Question: which of 16 crystals of space group I-4m2 has a minimum direct gap of 1.82 eV, within 0.10 eV? The minimum direct gap is calculated with PBE in FLEUR, one candidate at a time. Before these calculations, the structures were relaxed with PBEsol.

Known beforehand: the mean atomic mass of every candidate.

\begin{tabular}{lr}
\hline
candidate & mean atomic mass (u) \\
\hline
ZnCd2S3 & 64.40 \\
Al3AsP2 & 36.30 \\
Mg3Se2S & 43.82 \\
Hf2TiSiO8 & 46.74 \\
MgZn2Se2S & 57.51 \\
Al2GaAsP2 & 43.43 \\
SnSiO4 & 35.13 \\
ZrHfS4 & 66.33 \\
ZrTiO4 & 33.85 \\
Al2InN3 & 35.13 \\
Al2GaSb2As & 73.69 \\
NaLiZnS2 & 31.89 \\
Al2BN3 & 17.80 \\
Mg2HgTe2Se & 97.23 \\
Mg2Zn3O5 & 32.47 \\
La3Ti2N3O4 & 51.54 \\
\hline
\end{tabular}

For crystals of space group I-4m2, a higher mean atomic mass mostly goes with a smaller minimum direct gap. We use this to pick the next candidate. The first candidate is Al2GaAsP2. Its minimum direct gap comes out at 1.71 eV. Too low. Next comes a crystal with a lower mean atomic mass, Al3AsP2 (36.30 u). Result: 1.87 eV. The result is within the tolerance. The search ends with this crystal.